A search for lattice parameter a among crystals with the rock-salt structure

Here we search 12 crystals with the rock-salt structure for a lattice parameter a of 6.2432 Å, to within 0.0900 Å. Each candidate is calculated in turn with PET-OMat-S, using UPET. Already known for all candidates is the mean atomic mass, listed below.

```
candidate,mean atomic mass (u)
ZrGe,81.9
MgO,20.2
BeO,12.5
LaAs,106.9
CaO,28.0
AlP,29.0
BaO,76.7
SrO,51.8
HoSb,143.3
TmSb,145.3
CoP,45.0
LiH,4.0
```

Earlier results for crystals with the rock-salt structure show that those with a higher mean atomic mass mostly have a larger lattice parameter a, which helps guide the choice.

The first candidate is SrO, with a lattice parameter a of 5.2034 Å.

That is too low, so a crystal with a higher mean atomic mass is next: LaAs, whose mean atomic mass is 106.9 u. It gives 6.1955 Å.

That is a match, which ends the search after two runs.